Among 10 crystals of space group R-3m, we seek one whose density is 7.23 g/cm³ within 0.30 g/cm³, calculating candidates one by one with AM05 in SIESTA 5.4.2. The search can draw on the mean atomic mass, which is known for every candidate:

| candidate | mean atomic mass (u) |
|---|---|
| InAgO2 | 63.7 |
| CdSiN2 | 42.1 |
| NiPt | 126.9 |
| Y2Zn17 | 67.9 |
| PbC | 109.6 |
| Pd | 106.4 |
| Sn2SeS | 87.1 |
| SrHfN2 | 73.5 |
| LiTiO2 | 21.7 |
| ZnPbS2 | 84.2 |

Earlier results show a trend among crystals of space group R-3m: the mean atomic mass and the density mostly rise together, so a higher mean atomic mass points to a higher density. The candidates are chosen accordingly.

The first candidate is SrHfN2, with a density of 8.67 g/cm³. With the result above the target, the search moves to a lower mean atomic mass and takes InAgO2 (63.7 u), which gives 7.04 g/cm³. With this result the crystal sought is found, and no further candidates are examined.